Among 8 vanadium-doped crystals that contain oxygen, one with a change in volume per atom within 0.090 % of −0.488 % is sought. Calculations are performed with r2SCAN+D3(BJ)-ATM in the unnamed code for a single candidate at a time. The distance to the site's neighbours of each candidate is known from earlier calculations and is listed below.

| candidate | crystal structure | defect | mean distance to neighbours (Å) |
|---|---|---|---|
| In2O3 | R-3c | V-doped, cell of 40 atoms | 2.0596 |
| K3NaSe2O8 | P-3m1 | V-doped, cell of 42 atoms | 1.7049 |
| CaMoO4 | I4_1/a | V-doped, cell of 48 atoms | 1.7204 |
| Ba2SnO4 | I4/mmm | V-doped, cell of 35 atoms | 1.9703 |
| HfO2 | P4_2/nmc | V-doped, cell of 48 atoms | 1.8261 |
| Nb2O5 | C2/c | V-doped, cell of 28 atoms | 1.9234 |
| Sr2ZnMoO6 | I4/m | V-doped, cell of 40 atoms | 1.8783 |
| GeSnO4 | Cmmm | V-doped, cell of 24 atoms | 1.9428 |

For vanadium-doped crystals that contain oxygen, earlier results indicate that the change in volume per atom is mostly smaller where the distance to the site's neighbours is larger. This trend is used to choose the next candidate. V-doped HfO2 is calculated first. Its change in volume per atom is 0.186 %. The value is above the target. A larger distance to the site's neighbours is therefore sought, and V-doped Nb2O5 (1.9234 Å) is calculated next, giving −1.694 %. The last two results, joined by a straight line, point to a distance to the site's neighbours of about 1.8610 Å. Calculation for the nearest remaining candidate, V-doped Sr2ZnMoO6 with 1.8783 Å, returns −1.526 %. No untried candidate has a distance to the site's neighbours between 1.8261 Å and 1.8783 Å, which is the range indicated by the results so far and by the rule guiding the search. The search is therefore closed after three runs. The closest result was 0.186 %, for V-doped HfO2.